# Which of the crystals that contain sulfur has the minimum direct gap we are after?

The task is to find, among 13 crystals that contain sulfur, a crystal whose minimum direct gap is 1.992 eV within 0.080 eV. We use PBEsol0 in VASP 6.6.1 and calculate one candidate after the other. The atomic positions and cell shapes were relaxed with PBEsol first.

The table below lists the mean atomic mass of each candidate, which is already known.

| candidate | mean atomic mass (u) |
|---|---|
| Cu8SO3 (P-42m) | 49 |
| Zn5Te4S (R3m) | 87 |
| Cd5Te4S (R3m) | 110 |
| RbLiS (P4/nmm) | 41 |
| Zn2Cd2SeS3 (P3m1) | 66 |
| Zn2Hg2SeS3 (P3m1) | 88 |
| Hg2TeS (P-4m2) | 140 |
| Pb2SeS (R-3m) | 131 |
| Pb2TeS (R-3m) | 144 |
| Cd4TeS3 (P-4m2) | 84 |
| Mg5Te4S (R3m) | 66 |
| Na2HgSnSe3S (Cm) | 79 |
| CdZnS2 (P-4m2) | 60 |

Among crystals that contain sulfur, earlier results show the minimum direct gap mostly falling as the mean atomic mass rises: a higher mean atomic mass usually means a smaller minimum direct gap. This guides the search.

For Mg5Te4S, our first candidate, the calculation gives 3.283 eV. Too high. Next is Cd5Te4S, whose mean atomic mass is higher, at 110 u. Its result is 1.709 eV. That is too low, so the next candidate should have a lower mean atomic mass: Zn2Hg2SeS3, with 88 u. It gives 1.459 eV. With Zn2Hg2SeS3, the result moved the wrong way. The rule of thumb does not always hold, so other things besides the mean atomic mass matter. The search continues. Since we are below the target, we move to a lower mean atomic mass and try Cd4TeS3, with a mean atomic mass of 84 u. This gives 2.043 eV. That meets the target of 1.992 eV within the tolerance, so this is the crystal we wanted.